Crystals with the rutile structure with a desired lattice parameter a

SevenNet-0 calculations in SevenNet 0.13.0, one candidate at a time, are used to find which of 11 crystals with the rutile structure reaches a lattice parameter a of 6.03 Å within 0.09 Å.

Each candidate's mean atomic mass is available beforehand:

```
candidate  mean atomic mass (u)
TeO2                      53.20
PbCl2                     92.70
MgF2                      20.77
IrSe2                    116.72
RuO2                      44.36
NiF2                      32.23
SbO2                      51.25
NbO2                      41.63
HfO2                      70.16
TiO2                      26.62
PbI2                     153.67
```

Guided by earlier results, in which crystals with the rutile structure with a higher mean atomic mass mostly show a larger lattice parameter a, the search proceeds accordingly.

For HfO2, the first candidate, the lattice parameter a is 4.86 Å. Too low. A higher mean atomic mass is needed, so IrSe2 (mean atomic mass 116.72 u) is calculated, giving 5.65 Å. Linear estimation suggests a mean atomic mass of about 139.12 u. Among those left, PbI2 (153.67 u) is closest, with a result of 7.80 Å. No untried candidate has a mean atomic mass between 116.72 u and 153.67 u, the interval implied by the results so far and by the rule guiding the search. The search therefore ends without a match. The closest result is 5.65 Å, for IrSe2.